This search uses SevenNet-l3i5 in SevenNet 0.13.0 to find out at which share of Sb replaced by Te the lattice parameter b of AlGa2InSb4 (Pm) comes to 4.4806 Å, within 0.0010 Å. Runs can be done only at 0, 6.25, 12.5 and 25 %, and at no other settings.

First up is 6.25 %, giving 4.4757 Å. That is below the target, and a single run does not show which way to move, so a second run is made at 25 %. It gives 4.4974 Å. The last two runs, joined by a straight line, suggest about 10.5 %. At 12.5 %, the nearest setting on offer, the result is 4.4807 Å. That falls within tolerance, which finishes the search in three runs.